For MoN2 (P-6m2), we look for the biaxial strain in the (0001) plane that gives a minimum direct gap of 1.22 eV, to within 0.02 eV. Each run is an LDA calculation in VASP. We can carry out runs at 0, +0.75, +1.5 and +2.25 % and at no other settings.

Starting at 0 %, we find 1.35 eV. An extreme setting was used first, and it produced a value above what we want. The search can only go one way from there. The next run, with +1.5 %, gives 1.09 eV.

A linear estimate from the last two runs puts the target near +0.75 %. The nearest setting we can use is +0.75 %, and it gives 1.22 eV. This is within the tolerance, and the search ends here after three runs.